Runs with GFN1-xTB in tblite are used to find the pressure at which Sn (diamond) has a mean nearest-neighbour distance of 2.7597 Å, to within 0.0040 Å. Calculations are available only at the following settings: 0, 2, 4 and 6 GPa.

A first calculation at 0 GPa gives 2.8175 Å. It is known that pressure usually brings the atoms closer together. With the current value too high, the next run therefore uses 2 GPa and returns 2.7875 Å. A straight line through the last two runs reaches the target at about 3.9 GPa. The nearest available setting is 4 GPa, which gives 2.7609 Å. The result agrees with the target of 2.7597 Å within the tolerance, so the search stops here.